### Search among crystals of the WC type for a wanted Debye temperature

The search covers 11 crystals of the WC type. Sought: a Debye temperature of 851.03 K within 20.00 K, calculated with SevenNet-l3i5 in SevenNet, one candidate per run. Known mean nearest-neighbour distance per candidate, taken from previous calculations:

```
candidate,mean nearest-neighbour distance (Å)
AgMo,2.7829
AuPt,2.8419
CuRh,2.6313
NbP,2.5523
MoN,2.1935
ZrHf,3.1638
CoCu,2.5023
LiPd,2.6433
TiN,2.1591
CoRh,2.5692
AlP,2.5602
```

Among crystals of the WC type, those with a larger mean nearest-neighbour distance have mostly had a lower Debye temperature in earlier results. The choice follows this trend. First candidate: CoCu, with a Debye temperature of 409.21 K. Since the value is below the target, TiN follows, with its smaller mean nearest-neighbour distance of 2.1591 Å. It gives 837.22 K. This crystal is the one sought. Search complete.